Searching crystals of space group Cmmm for a wanted volume per atom

The goal is a volume per atom of 10.79 Å³, within 0.40 Å³. There are 14 crystals of space group Cmmm to choose from, and each is calculated with PBEsol in VASP only when needed.

Below, the known mean atomic mass of each candidate is listed:

| candidate | mean atomic mass (u) |
|---|---|
| ZrNb3O8 | 41 |
| FeIr2Sn3 | 133 |
| VSnO4 | 39 |
| LaYPt4Si4 | 112 |
| Fe3Co4Pt | 75 |
| KLiTa2S6 | 60 |
| Fe9PtSn2 | 78 |
| Co2NiRh | 70 |
| Al8Ni5Cu2Ru | 46 |
| Zr2SnPb3O9 | 71 |
| La3Al2FeO9 | 45 |
| Ge3SnS4 | 58 |
| MnNi2Pd2Pt3 | 121 |
| InWO4 | 60 |

Earlier results for crystals of space group Cmmm show that those with a higher mean atomic mass mostly have a larger volume per atom, and this guides the choice. The search begins with Al8Ni5Cu2Ru, whose volume per atom is 12.20 Å³. That is too high, so the next candidate should have a lower mean atomic mass: VSnO4, with 39 u. It gives 10.96 Å³. That is within the tolerance, so this crystal is the answer, found after two runs.